## Searching crystals that contain zirconium for a given maximum zone-centre phonon frequency without LO shift

For 9 crystals that contain zirconium I look for a maximum zone-centre phonon frequency without LO shift of 277.9 cm⁻¹, allowing 20.0 cm⁻¹. The maximum zone-centre phonon frequency without LO shift is calculated in SevenNet with SevenNet-l3i5, one candidate after another.

Earlier calculations give the following values of volume per atom for the candidates.

| candidate | structure | volume per atom (Å³) |
|---|---|---|
| Ca4ZrO6 | R-3c | 14.2 |
| ZrTiSn2O6 | Amm2 | 14.6 |
| ZrCuP | P-62m | 15.2 |
| ZrTi6N7 | C2/m | 10.0 |
| ZrAlGa2 | Heusler | 18.1 |
| ZrNbPb2O6 | R3m | 14.6 |
| CaZrPd2Sn2 | R3m | 23.7 |
| ZrNbO4 | R-3m | 11.1 |
| Zr2TeS3 | R-3m | 25.8 |

Among crystals that contain zirconium, a larger volume per atom has mostly gone with a lower maximum zone-centre phonon frequency without LO shift in earlier results. I let this guide which candidate to try.

ZrNbPb2O6 comes first and gives 699.4 cm⁻¹. Since the result lies above the target, I choose a candidate with a larger volume per atom. It is CaZrPd2Sn2 (23.7 Å³), and the result is 181.4 cm⁻¹. Too low. I therefore pick ZrAlGa2, whose volume per atom is smaller at 18.1 Å³, and obtain 149.5 cm⁻¹. This goes against the rule: ZrAlGa2 lies further from the target than before. So volume per atom alone does not settle the matter, and I continue. To bring the value up I take ZrCuP, whose volume per atom of 15.2 Å³ is smaller. It yields 277.0 cm⁻¹. With this result the crystal matches the target, and I stop.